### Screening crystals that contain magnesium by density

A density of 3.70 g/cm³, within 0.10 g/cm³, is wanted from one of 13 crystals that contain magnesium. Calculations with PET-OMAD-S in UPET test the candidates one after another. The mean atomic mass is already known for each candidate.

```
candidate                 mean atomic mass (u)
MgZn2Te3 (I-4m2)                          89.6
MgZnBeTe3 (P3m1)                          80.2
MgSiSbAs (I2_12_12_1)                     62.3
KMgH3 (cubic perovskite)                  13.3
MgAg2SnTe3S (Cc)                          96.7
MgPbSe2 (P3m1)                            97.4
Mg3ZnSe2S2 (Cm)                           45.0
Mg3Sb2As2P2 (P-42m)                       58.7
MgIn2GeN4 (I-4)                           47.8
MgZnSn2O6 (Pm)                            42.3
Mg8TeSe4S3 (R-3m)                         45.9
Mg6SbAsP2 (C2/m)                          40.4
MgZn2CdS4 (R3m)                           49.5
```

Earlier results for crystals that contain magnesium link the two properties: a higher mean atomic mass usually means a higher density. We use this to choose.

1. The first candidate is MgAg2SnTe3S. Its density comes out as 5.37 g/cm³.
2. That is too high. So we take a crystal with a lower mean atomic mass: MgSiSbAs, at 62.3 u. It gives 3.92 g/cm³.
3. A linear estimate from the last two points gives a mean atomic mass of about 57.1 u. Of those left, Mg3Sb2As2P2 comes nearest, with 58.7 u. It gives 3.71 g/cm³.

That matches the target of 3.70 g/cm³. The search ends here.